**Which share of Te replaced by Se gives Te (Pm-3m) the density we want?**

The goal is to find the share of Te replaced by Se that brings the density of Te (Pm-3m) to 6.463 g/cm³, with a tolerance of 0.030 g/cm³. Each run is a PBEsol calculation in SIESTA. The available runs cover 0, 25, 50, 75 and 100 %, and no other settings.

The calculation at 25 % comes out at 6.562 g/cm³.

We are above the target. To find out which direction helps, we run at 50 % as well, which gives 6.393 g/cm³.

None of the available settings works. The results for the neighbouring settings 25 % and 50 % lie on either side of 6.463 g/cm³, each outside the tolerance. The best we can offer is 50 %, at 6.393 g/cm³. A straight line between the two results gives about 40 % for the target.